# Films that contain phosphorus screened for a target ionisation energy

Among 12 films that contain phosphorus, the task is to find one with an ionisation energy of 5.660 eV, within 0.070 eV. The ionisation energy is calculated with HSEsol in VASP, one candidate at a time. All calculations used structures that had been relaxed beforehand with PBEsol.

From earlier calculations, the band gap is already known for each candidate. The values are as follows.

```
candidate,crystal structure,film,band gap (eV)
PaSbP(100),–,"9 Å, P at the surface",0.35
Al2SbP(11-20),P3m1,8.2 Å,1.84
Al4SbAs2P(11-20),R3m,10.2 Å,0.98
In3As2P(110),C222_1,11.4 Å,1.50
AlPS4(100),I-4,5.5 Å,4.03
In2AsP(110),–,"9 Å, P at the surface",1.54
Al2InAsP2(11-20),P3m1,6.0 Å,1.07
Al5As2P3(100),Imm2,5.9 Å,0.88
InP(110),zinc blende,8.3 Å,1.91
LiCrPBr(11-20),P3m1,7.0 Å,0.89
NaZnP(100),P4/nmm,12.0 Å,1.47
Ca2ZrGeB2P2(100),–,"8 Å, Zr at the surface",0.45
```

For films that contain phosphorus, earlier results indicate that the ionisation energy is mostly higher where the band gap is larger. The choice of candidates follows this trend.

First, Ca2ZrGeB2P2(100) is calculated, giving 3.493 eV.

That is too low. A candidate with a larger band gap is needed, so InP(110) (1.91 eV) comes next and gives 5.694 eV.

With this result, the search for a crystal near 5.660 eV is complete.